**Worked example: searching crystals that contain oxygen for a given maximum atomic spin moment**

Suppose a maximum atomic spin moment of 1.576 μB is required, within 0.100 μB. Which of 11 crystals that contain oxygen provides it? We calculate candidates one at a time, using GPAW with LDA. These values were computed on structures relaxed beforehand with r2SCAN. Here are the candidates together with their density of states near the Fermi level, taken from earlier calculations.

```
candidate	DOS within 0.2 eV of the Fermi level (states/eV per atom)
KLaRu2O6 (I-42m)	0.734
Sr2ZrRuO6 (I4/m)	0.313
VO2 (P4_2/mnm)	0.610
K2HfRuO6 (Fm-3m)	0.498
Ba2NbFeO6 (P4/mmm)	0.270
SrRuO3 (cubic perovskite)	0.826
Sr2ZrRuO6 (P4/mmm)	0.499
TiNbO4 (I-4m2)	0.743
TiTaO4 (I-4m2)	0.743
Ba2CoMoO6 (Fm-3m)	0.445
Sr2CrO4 (I4/mmm)	0.394
```

Earlier results for crystals that contain oxygen show that those with a higher density of states near the Fermi level mostly have a smaller maximum atomic spin moment. This guides the choice of the next candidate.

We begin with TiNbO4 and obtain 0.340 μB.

As the value falls short of the target, the next candidate should have a lower density of states near the Fermi level. This is Sr2ZrRuO6 (P4/mmm), at 0.499 states/eV per atom, which gives 0.001 μB.

Against the rule of thumb, the result for Sr2ZrRuO6 (P4/mmm) moved away from the target, so density of states near the Fermi level is not all that counts. The search continues. As the value falls short of the target, the next candidate should have a lower density of states near the Fermi level. This is Ba2NbFeO6, at 0.270 states/eV per atom, which gives 3.237 μB.

Drawing a straight line through the last two points suggests a density of states near the Fermi level of roughly 0.388 states/eV per atom. We take Sr2CrO4, with 0.394 states/eV per atom, and obtain 1.626 μB.

Since this crystal meets the target, the search is complete after four runs.